The aim is to find the biaxial strain in the (0001) plane at which InSb (wurtzite) has a volume per atom of 36.056 Å³, within 0.090 Å³. The volume per atom is calculated with PBE in VASP 6.6.1. For this search, runs are limited to -1.6, -0.8, 0, +0.8 and +1.6 %.

A first calculation at -1.6 % gives 35.652 Å³.
With the result too low, the search turns to the side indicated by physics: stretching a crystal usually gives it more volume. Accordingly, -0.8 % is run next and returns 36.085 Å³.
The result matches 36.056 Å³ within the tolerance. The search ends here.